# Setting the biaxial strain in the (100) plane to reach a target volume per atom in HfTi7N8 (P2/m)

At which biaxial strain in the (100) plane does the volume per atom of HfTi7N8 (P2/m) come to 9.44 Å³, within 0.01 Å³? We answered this with PET-OMAD-S calculations in UPET 0.3.1. Only -1.5, -1, -0.5 and 0 % are available as settings for the runs.

The first run, at -0.5 %, gives 9.49 Å³. It is known that stretching a crystal usually gives it more volume. The result so far was too high, so the next setting was -1 %. This gave 9.43 Å³. The result is close enough to 9.44 Å³, so no further runs were needed.